**Finding the biaxial strain in the (100) plane at which PbTiO3 (P4mm) has the desired band gap**

This search concerns PbTiO3 (P4mm): which biaxial strain in the (100) plane brings its band gap to 3.30 eV, within 0.01 eV? Each run is a calculation with G0W0@PBE in ABINIT. Before these calculations, the structures were relaxed with PBEsol, which is not the method used here. The runs are restricted to the settings 0, +1.2, +2.4 and +3.6 %. Intermediate values cannot be computed.

At 0 %, the first calculation yields 3.24 eV.

Since the first run was made at an extreme setting and returned a value that was too low, the search can continue in one direction only. The next run used +2.4 % and gave 3.29 eV. This value meets the tolerance, and no further runs are needed.